Volume per atom of InAlSb2 (P-4m2) as a function of biaxial strain in the (001) plane

Calculations with PBEsol in VASP 6.6.1 are used to determine the biaxial strain in the (001) plane at which InAlSb2 (P-4m2) has a volume per atom of 31.979 Å³, within 0.020 Å³. Calculations are available only at 0, +0.5, +1 and +1.5 %, so the question can be answered only for these settings.

A first calculation is made at 0 % and gives 31.831 Å³. As the result is too low and stretching a crystal usually gives it more volume, the search moves to +0.5 %. That run gives 31.976 Å³. Since the target of 31.979 Å³ is met within the tolerance, the search stops here.